A maximum zone-centre phonon frequency without LO shift of 375 cm⁻¹, within 30 cm⁻¹, is sought among 11 crystals of space group F-43m. The maximum zone-centre phonon frequency without LO shift of each candidate is obtained separately from a PET-OMAD-S calculation in UPET 0.3.1. The following table lists the candidates with the mean atomic mass of each, taken as known.

| candidate | mean atomic mass (u) |
|---|---|
| TiAlCuIr | 83 |
| Ca2LiGe | 40 |
| Li2InCd | 60 |
| GeSn5N8 | 56 |
| TiSi5N8 | 21 |
| Si7SnC8 | 26 |
| Ag2HgSn | 134 |
| Li2HgSn | 83 |
| MoTeS | 85 |
| HfTlIrRu | 169 |
| Li2AgSn | 60 |

Earlier results for crystals of space group F-43m point to a tendency for the maximum zone-centre phonon frequency without LO shift to be lower when the mean atomic mass is higher, and the search makes use of this. The calculation for Si7SnC8, the first candidate, yields a maximum zone-centre phonon frequency without LO shift of 817 cm⁻¹. Since the result lies above the target, the next candidate should have a higher mean atomic mass. The crystal MoTeS, with 85 u, gives 424 cm⁻¹. To bring the result down, a crystal with a higher mean atomic mass is needed, and Ag2HgSn, with a mean atomic mass of 134 u, gives 99 cm⁻¹. After three runs, the closest result remains that of MoTeS, at 424 cm⁻¹. The search rule and the values obtained so far indicate that the wanted crystal has a mean atomic mass between 85 u and 134 u, and as no untried candidate lies in that range, the search ends without a match.